## Searching crystals of three elements for a given mean nearest-neighbour distance

The question here is which of 9 crystals of three elements has a mean nearest-neighbour distance of 2.46 Å, within 0.03 Å. We calculate the mean nearest-neighbour distance one candidate at a time with HSE06 in the unnamed plane-wave code. We don't have to calculate the mean atomic mass. It is already known for all candidates:

```
candidate         structure  mean atomic mass (u)
Fe2NiPt5             I4/mmm                   143
Ta3MoN4               P-6m2                    87
PdPtSi4                Fdd2                    69
SrFeO3     cubic perovskite                    38
Sr3CdO4               Pm-3m                    55
Ti2TaW5              I4/mmm                   149
HfZnN2                 P3m1                    68
HfTi2Te3              P-62c                   110
Ga2AsN                   Cm                    57
```

Earlier results give a useful rule for crystals of three elements: where the mean atomic mass is higher, the mean nearest-neighbour distance is mostly larger as well. We let this guide the choice.

First up is HfZnN2, with a mean nearest-neighbour distance of 2.03 Å. With the value below the target, HfTi2Te3 is tried next for its higher mean atomic mass of 110 u. The result is 2.80 Å. The linear estimate from the last two results is a mean atomic mass of about 91 u. We take Ta3MoN4 (87 u), the closest one left, and get 2.20 Å. Let's take stock after three runs. Going by the results so far and the rule we used to steer the search, the crystal we want should have a mean atomic mass between 87 u and 110 u. None of the candidates we haven't tried yet falls in that window, so the search ends here without a match. The closest we got was Ta3MoN4, at 2.20 Å.